# Tuning the lattice parameter c of ZnCdSi (P-6m2) by pressure

The task is to locate the pressure for which the lattice parameter c of ZnCdSi (P-6m2) equals 10.44 Å, with a tolerance of 0.07 Å. All runs use PET-MAD-S 1.6 in UPET 0.3.1. Because the runs were restricted to 0, 4, 8 and 12 GPa, intermediate settings are not considered here.

At 0 GPa, the initial calculation yields 11.37 Å. As the result is too high and pressure usually shortens the lattice parameters, the search moves to 8 GPa. That run gives 10.41 Å. In total two runs were needed, as this result falls within the tolerance. By interpolation between the runs, the value of exactly 10.44 Å corresponds to about 7.75 GPa.